The aim was to find the pressure at which the lattice parameter b of CaMg3H8 (Immm) came to 6.2652 Å, within 0.0100 Å. The runs used MACE-MPA-0 in MACE 0.3.16. Only a fixed set of settings was available for the simulations: 0, 1.5, 3, 4.5 and 6 GPa.

The initial run was made at 1.5 GPa and gave 6.3079 Å. With the current value too high, the search drew on a basic fact: pressure usually shortens the lattice parameters. Following it, the next run was made at 4.5 GPa and gave 6.1687 Å.

A linear estimate from the last two runs put the target near 2.4 GPa, so the run was made at 3 GPa, the closest setting available. It gave 6.2332 Å. Neither of the two neighbouring settings, 1.5 GPa and 3 GPa, gave a result within the tolerance, even though 6.2652 Å lay between their values. The best of them was 3 GPa, with 6.2332 Å. A straight line between the two results met the target at roughly 2.4 GPa.